### Matching a target band gap within crystals of four elements

Aim: find which of 10 crystals of four elements has a band gap of 5.23 eV, within 0.10 eV. The band gap is calculated with PBEsol in ABINIT, one candidate at a time.

Known mean atomic mass of the candidates:

```
candidate   structure  mean atomic mass (u)
WMoPb2O8          I-4                  68.5
Zr2HfNbS8        Pmm2                  59.2
V7GeSnC7         P3m1                  39.5
Sc3Zn2GaO8       R-3m                  33.1
Al4Ga3InN8         Cm                  34.0
AlGaSbP            Cm                  62.4
ZrHfW2C2         P3m1                 110.2
KNa2ScF6        Fm-3m                  24.4
K2LaLuTe4        C2/m                 112.8
GaCuTeO          P3m1                  69.2
```

Guide for the search: in earlier results for crystals of four elements, the band gap is mostly smaller where the mean atomic mass is higher.

First candidate: K2LaLuTe4. Its band gap comes out at 1.25 eV.

This is too low. The next choice is Al4Ga3InN8, whose mean atomic mass is lower, at 34.0 u. It gives 2.04 eV.

The result is too low. Next is a crystal with a lower mean atomic mass: KNa2ScF6, with 24.4 u. It gives 5.16 eV.

This crystal is the one sought. The search ends.